The question is which of 12 crystals of three elements has a maximum zone-centre phonon frequency without LO shift of 661.0 cm⁻¹, to within 20.0 cm⁻¹. To answer it, we calculate the maximum zone-centre phonon frequency without LO shift candidate by candidate, using MACE-MPA-0 in MACE. Here is the mean atomic mass of each candidate, which is already known:

| candidate | mean atomic mass (u) |
|---|---|
| Al8Si3C3 (Cm) | 24.0 |
| ErVO4 (I-4m2) | 47.0 |
| Mg3Te2Se (I-4m2) | 67.8 |
| AlCuRu2 (Pmm2) | 73.2 |
| BaCa3O (Pm-3m) | 54.7 |
| CuSnO3 (R32) | 46.1 |
| ZnHgSe2 (Cm) | 106.0 |
| VFeAs2 (Pmn2_1) | 64.2 |
| TaW2N3 (P-62c) | 98.4 |
| Mg4CdO5 (I4/m) | 29.0 |
| NiCuRu (Imm2) | 74.4 |
| AlNi3C (Pm-3m) | 43.0 |

Earlier results for crystals of three elements show that those with a higher mean atomic mass mostly have a lower maximum zone-centre phonon frequency without LO shift. We use this to guide our choice. The first candidate is AlCuRu2, which gives 314.6 cm⁻¹. We are below the target, which points to a lower mean atomic mass. The next candidate is Mg4CdO5, with a mean atomic mass of 29.0 u, and it gives 529.4 cm⁻¹. That is too low, so next we try a crystal with a lower mean atomic mass: Al8Si3C3, whose mean atomic mass is 24.0 u. It gives 678.5 cm⁻¹. This crystal matches the target of 661.0 cm⁻¹, so we are done after three runs.